At which pressure does the Fermi velocity of Cu3Au (Cu3Au type) reach 8.792 ×10⁵ m/s, give or take 0.010 ×10⁵ m/s? Calculations with PBEsol+D3(BJ) in GPAW 26.7.0 can answer that. Results can be obtained for 0, 5, 10, 15 and 20 GPa and nothing in between.

A first calculation at 5 GPa yields 8.626 ×10⁵ m/s. That is too low, and a single run does not show which way to go, so the next run is at 15 GPa. It gives 8.732 ×10⁵ m/s.

Drawing a straight line through the last two results puts the target near 20.7 GPa. We take 20 GPa, the closest setting on offer, and get 8.788 ×10⁵ m/s. That is close enough, and the search ends.

The table below lists every run described above, in the order in which they were made.

| pressure (GPa) | mean Fermi velocity (×10⁵ m/s) |
|---|---|
| 5 | 8.626 |
| 15 | 8.732 |
| 20 | 8.788 |